## Search over strain along [1-100] under uniaxial stress for a target volume per atom of TaMoSe4 (P-6m2)

At which strain along [1-100] under uniaxial stress does the volume per atom of TaMoSe4 (P-6m2) come to 20.832 Å³, to within 0.020 Å³? Calculations with PBE+D3(BJ) in the unnamed plane-wave code are used to find out. Only the settings -1.2, 0, +1.2 and +2.4 % can be run.

The search starts at 0 %, with a result of 20.532 Å³. So far the value is too low. It is known that stretching a crystal usually gives it more volume. The next setting is therefore +1.2 %, which gives 20.685 Å³. A straight line through the last two runs reaches the target at about +2.4 %. The nearest available setting is +2.4 %, which gives 20.840 Å³. This meets the target of 20.832 Å³ within the tolerance, and the search stops here.